We determine the share of Ir replaced by Co for which the mean nearest-neighbour distance of IrMo (Pmma) comes to 2.7411 Å, within 0.0080 Å, by a sequence of calculations with SevenNet-0 in SevenNet 0.13.0. At settings other than 0, 37.5, 62.5, 75 and 100 %, no runs could be done.

A first run is made at 62.5 %. It gives 2.6235 Å. Being too low, the result calls for a change of setting whose direction is not yet known. The run at 37.5 % gives 2.6730 Å.

A straight line through the last two runs reaches the target at about 3 %. The nearest available setting is 0 %, which gives 2.7409 Å. This lies within the tolerance, and the search ends after three runs.